The task is to find, among 11 crystals of space group R3 that contain germanium, one whose bulk modulus is 158 GPa, within 3 GPa. Candidates are calculated one after another with PET-OMat-S in UPET 0.3.1.

The table below lists the formation energy for each candidate, taken from earlier calculations.

\begin{tabular}{lr}
\hline
candidate & formation energy (eV/atom) \\
\hline
Fe8Si6GeSn & -0.287 \\
Ni4Si3Ge & -0.323 \\
Co3PdSi3Ge & -0.410 \\
Ge3Sn3N8 & 0.176 \\
Ge7C5 & 0.539 \\
MnRu3Ge4 & -0.224 \\
Ru4Ge3Sn & -0.159 \\
Co3PtSi3Ge & -0.428 \\
Ir4Si3Ge & -0.465 \\
Co3NiSi3Ge & -0.459 \\
IrRu3Ge4 & -0.243 \\
\hline
\end{tabular}

The choice is guided by earlier results for crystals of space group R3 that contain germanium, where a higher formation energy mostly went along with a lower bulk modulus.

The first candidate is Ge7C5, with a bulk modulus of 122 GPa. That's too low, so next is a crystal with a lower formation energy: Ge3Sn3N8, at 0.176 eV/atom. It gives 123 GPa. Because the result is too low, Ru4Ge3Sn is calculated next. Its formation energy of -0.159 eV/atom is lower, and it yields 157 GPa. The result is close enough to 158 GPa, so we have found the crystal we were after.